# Matching a required density within crystals that contain tellurium

Candidates are taken from 11 crystals that contain tellurium and calculated one by one with GPAW at the PBEsol level, until one has a density within 0.2 g/cm³ of 4.3 g/cm³. Mean atomic mass is already known for each candidate:

| candidate | structure | mean atomic mass (u) |
|---|---|---|
| HgTe | rock salt | 164.1 |
| Zn3TeS2 | R3 | 64.6 |
| Bi4P4Te3S3 | P2/m | 102.8 |
| Na2Zn2TeC | Pmm2 | 52.7 |
| RhTe | NiAs type | 115.3 |
| Li4Al2Ga2Te5Se3 | P1 | 68.5 |
| WSnTe2S2 | Imm2 | 103.6 |
| MnTe | R-3m | 91.3 |
| Pb4Te2SeS | P2/m | 149.4 |
| LiY3Te2S3 | P-62m | 69.4 |
| TaWTe3Se | Pm | 137.8 |

Earlier results for crystals that contain tellurium show that those with a higher mean atomic mass mostly have a higher density. This guides the choice of candidates. Zn3TeS2 is calculated first. Result: 4.9 g/cm³. Since the value is above the target, Na2Zn2TeC is chosen for its lower mean atomic mass (52.7 u). Result: 4.2 g/cm³. This is the crystal being searched for, and the search ends.